The aim was a mean nearest-neighbour distance of 1.9772 Å for HfVO4 (Cmmm), within 0.0010 Å, by adjusting the pressure. All runs were PET-OMat-S calculations in UPET 0.3.1. The set-up only allows runs at 0, 2, 4 and 8 GPa, so I can't check any intermediate values.

At 0 GPa, the starting point, the result was 1.9841 Å. So far the value had come out too high. As pressure usually brings the atoms closer together, the sensible next step was 4 GPa, and that run gave 1.9714 Å.

Going by a straight line through the two most recent runs, the target should lie near 2.2 GPa. I used the nearest available setting, 2 GPa, which gave 1.9776 Å. That falls within the tolerance, so no further runs were needed.